Finding the biaxial strain in the (001) plane that gives ZrO2 (P4_2/nmc) the wanted volume per atom

Question: which biaxial strain in the (001) plane brings the volume per atom of ZrO2 (P4_2/nmc) to 11.05 Å³, within 0.03 Å³? We use PBE calculations in GPAW 26.7.0 to find out. You can run the calculation at -3.6, -2.4, -1.2 and 0 %, but at no other setting.

At 0 %, the first run gives 11.44 Å³.
With −2.4 % we get 11.03 Å³. We chose this setting because the last value was too high and stretching a crystal usually gives it more volume.
This is within the tolerance, so the search ends.